**Finding the biaxial strain in the (100) plane that sets the minimum direct gap of AgCNO (Cmcm)**

We wish to know the biaxial strain in the (100) plane at which the minimum direct gap of AgCNO (Cmcm) comes to 3.39 eV, give or take 0.03 eV. Calculations with GLLB-SC, carried out in GPAW, will settle the question. Before these calculations were made, each structure was relaxed using r2SCAN+D3(BJ). Runs are available at -2, -1, 0, +1 and +2 % only, so the answer must be sought among these settings.

At 0 % the calculation gives 3.70 eV.

Since the result is too high and its trend is not yet known, a second calculation is carried out at +1 %, giving 3.59 eV.

A straight line through the last two runs reaches the target at about +2.8 %. The nearest available setting is +2 %, which gives 3.41 eV.

We are within the tolerance, so the search is complete.